The aim is to find the pressure at which ZrHf (Cmmm) has a lattice parameter b of 5.2640 Å, to within 0.0040 Å. The runs use RPBE in VASP. Only a fixed set of settings can be run here: 0, 1.5, 3 and 4.5 GPa.

A first run at 0 GPa comes out at 5.3525 Å. So far the result is too high. We know that pressure usually shortens the lattice parameters. That points to 1.5 GPa, which gives 5.3193 Å. The linear estimate from the last two runs is about 4.0 GPa. The closest available setting is 4.5 GPa, and it gives 5.2638 Å. Good enough. The search is finished.